### Finding the strain along [001] under uniaxial stress that gives AlGaBi2 (P-4m2) a chosen uniaxial stress

The target is a uniaxial stress of 0.82 GPa for AlGaBi2 (P-4m2), within 0.08 GPa. The setting to vary is the strain along [001] under uniaxial stress. Each run uses PET-OMat-S+D3(BJ) in UPET 0.3.1. The available settings are -2, -1, +1 and +2 %. No others can be used.

First run: at −2 %, the value is −0.73 GPa. The value so far is too low. We know that more stretching needs more tensile stress. The next setting is therefore +1 %. It gives 0.40 GPa. From the last two runs, a straight line gives about +2.1 %. We take +2 %, the nearest setting. It returns 0.82 GPa. This is within the tolerance. The search ends.